We determine the biaxial strain in the (0001) plane at which TaMoSe3S (P3m1) attains a strain normal to the plane of -0.14 % to within 0.03 %, using PBE+D3(BJ) in VASP 6.6.1. Only the settings -1, -0.5, +0.5 and +1 % are admissible for the calculations.

Starting from +1 %, the calculation gives -0.31 %.
The value obtained so far is too low. It is known that a crystal that is stretched in a plane usually gets thinner across it, so the search moves to -0.5 % and obtains 0.14 %.
A linear estimate from the last two points places the target near +0.43 %. We run the closest setting, +0.5 %, and obtain -0.16 %.
This value falls inside the tolerance, which concludes the search.